The bulk modulus is to be 160.4 GPa, within 10.0 GPa, for one of 12 crystals of space group I4/mmm. Candidates are calculated singly with MACE-MPA-0, using MACE.

From earlier calculations, the mean nearest-neighbour distances of the candidates are as follows.

```
candidate  mean nearest-neighbour distance (Å)
Sc2SeO2                                 2.2894
Ba3Au2O6                                2.3002
Ba2HfTe4                                3.0112
Rh8Mo                                   2.6878
Sc2AlN3                                 2.1272
Co2Cu2Ru                                2.4954
HfTa2C3                                 2.2319
Co2Cu                                   2.4610
Sn5Te4Se                                3.1190
K5Sr2As3                                3.3642
LaFe2As2                                2.4954
Al2Co                                   2.4972
```

Earlier results for crystals of space group I4/mmm show that those with a larger mean nearest-neighbour distance mostly have a lower bulk modulus. This guides the choice.

Candidate 1 is Co2Cu2Ru, with a bulk modulus of 186.1 GPa. Above target, so the next candidate has a larger mean nearest-neighbour distance. This is Al2Co, at 2.4972 Å, giving 155.6 GPa. This crystal therefore meets the requirement, which ends the search.